Sought: the biaxial strain in the (001) plane that brings the in-plane stress of Li2CN2 (I4/mmm) to 0.4 GPa, within 0.1 GPa. Each run uses LDA in VASP. The available settings are -1, -0.5, +0.5 and +1 %. No other setting can be run.

At -0.5 %, the first calculation gives -0.4 GPa. It is known that more stretching needs more tensile stress. Because the current value is too low, the next run used +1 % and obtained 0.7 GPa. A linear estimate puts the target at roughly +0.59 %, so the next run is at +0.5 %, the closest setting. It gives 0.4 GPa. Since the result is within the tolerance, the search ends.